This entry records the search for the biaxial strain in the (001) plane at which the strain normal to the plane of AgIO4 (I-42m) reaches -1.24 %, within 0.10 %. Each run is a PBE+D3(BJ) calculation performed in VASP 6.6.1. Calculations are available only at the following settings: -1, -0.5, +0.5 and +1 %.

The first run, at -1 %, gives 1.30 %. So far the result is too high. It is known that a crystal that is stretched in a plane usually gets thinner across it. The search therefore moves to -0.5 %, which yields 0.65 %.

The straight line defined by the last two runs meets the target at approximately +0.95 %. The next run is therefore made at +1 %, the nearest available setting, giving -1.21 %. This value meets the target of -1.24 % within the tolerance, which concludes the search.